# Finding the biaxial strain in the (0001) plane that gives Al3Pt2 (P-3m1) a chosen volume per atom

Which biaxial strain in the (0001) plane gives Al3Pt2 (P-3m1) a volume per atom of 15.80 Å³, to within 0.03 Å³? PBEsol runs in the unnamed plane-wave code settle this. Only the settings -2.4, -1.6, -0.8 and 0 % are available for runs.

At 0 % the first run gives 15.87 Å³.

So far the value is too high, and stretching a crystal usually gives it more volume. Hence the next run uses -0.8 %. Result: 15.71 Å³.

No setting meets the target. -0.8 % and 0 % are neighbours whose results bracket 15.80 Å³, but neither lies within the tolerance. The closer is 0 %, with 15.87 Å³. A straight line between the two reaches 15.80 Å³ at about -0.35 %.